We want the band gap of SrBi2O6 (P-31m) to equal 1.57 eV, within 0.01 eV. The setting we vary is the pressure. Each run is a PBEsol calculation in FLEUR. The crystal structures were relaxed before these calculations. This was done with another method, HSE06. Keep in mind that only a few settings are available. They are 0, 2.5, 5 and 7.5 GPa.

Let us start with 0 GPa. The result is 1.42 eV. A result that is too low at the outermost setting leaves only one direction open. The subsequent run therefore used 2.5 GPa, for which the value was 1.48 eV. The direction was correct, but the step was too small. So we try 5 GPa. The result is 1.53 eV. From the last two runs, a linear estimate gives about 7.0 GPa. The nearest available setting is 7.5 GPa. It yields 1.57 eV. We have hit the target within the tolerance. The search is over.